Using LAMMPS 22 Jul 2025 at the rigid-ion Morse level, we calculate the surface energy of 13 films that contain oxygen one at a time until a value of 1.12 J/m², within 0.06 J/m², is found.

Previously computed values of the mean nearest-neighbour distance are collected for all candidates in the following table.

\begin{tabular}{lrrr}
\hline
candidate & crystal structure & film & mean nearest-neighbour distance (Å) \\
\hline
GeSnO4(001) & P2\_1/c & 9.8 Å & 1.8390 \\
Al2O3(11-20) & R3m & 6.0 Å & 1.7404 \\
ZnO(10-10) & wurtzite & 8.4 Å & 1.9236 \\
ZnGeO3(11-20) & R3c & 5.0 Å & 1.8343 \\
LiAlO2(001) & P4\_12\_12 & 7.8 Å & 1.7400 \\
Al4GeO8(001) & C2/m & 22.8 Å & 1.7527 \\
ScZnAlO4(11-20) & R3m & 4.9 Å & 1.8643 \\
ZrTiO4(100) & Pmn2\_1 & 7.9 Å & 1.8516 \\
MgZn2O3(11-20) & P3m1 & 6.4 Å & 1.9173 \\
MgSnO3(0001) & R-3 & 9.3 Å & 2.0038 \\
SnSiO4(100) & Pmn2\_1 & 7.5 Å & 1.7421 \\
SrO(001) & rock salt & 15.4 Å & 2.5726 \\
MgO(001) & rock salt & 6.4 Å & 2.1147 \\
\hline
\end{tabular}

Previous results for films that contain oxygen reveal an inverse correlation: those with a larger mean nearest-neighbour distance mostly exhibit a lower surface energy. This informs the order of evaluation.

1. ZnGeO3(11-20) is calculated first and gives 1.75 J/m².
2. With the value too high, a larger mean nearest-neighbour distance is sought, and MgO(001) (2.1147 Å) is selected. It returns 1.11 J/m².

The target is reproduced within the tolerance, and this crystal is accordingly selected.